## Finding the biaxial strain in the (010) plane that gives Zn4TeSe2S (Pm) a desired density

At which biaxial strain in the (010) plane does the density of Zn4TeSe2S (Pm) come to 5.065 g/cm³, within 0.010 g/cm³? We settle this by calculations with Stillinger-Weber in LAMMPS. Calculations are available only at the following settings: -1.5, -0.75, 0, +0.75 and +1.5 %.

A first calculation at 0 % yields 5.095 g/cm³. The value so far is too high. Since stretching a crystal usually lowers its density, the next setting to try is +1.5 %, which gives 5.002 g/cm³. Drawing a straight line through the two most recent results, the target lies at roughly +0.48 %. At the nearest setting, +0.75 %, the result is 5.047 g/cm³. Neither 0 % nor +0.75 % gives a result within the tolerance, although the target of 5.065 g/cm³ lies between their results. Since they are neighbouring settings, there is nothing left to try. We report +0.75 % as the closest, with 5.047 g/cm³, and note that a straight line between the two results reaches the target near +0.47 %.